Tuning AlFeBi2O6 (C2/m) to a chosen lattice parameter a by varying the pressure

For AlFeBi2O6 (C2/m), we look for the pressure at which the lattice parameter a comes to 5.354 Å within 0.005 Å. All runs use AM05 and are done in SIESTA 5.4.2. Runs can be done at 0, 2, 4 and 8 GPa, but not at any setting in between or beyond.

Our starting point is 2 GPa, which gives 5.384 Å.

So far the value is too high. Since pressure usually shortens the lattice parameters, the next setting to try is 8 GPa, which gives 5.306 Å.

A straight line through the last two runs reaches the target at about 4.3 GPa. The nearest available setting is 4 GPa, which gives 5.355 Å.

This result is close enough, so no further runs are needed.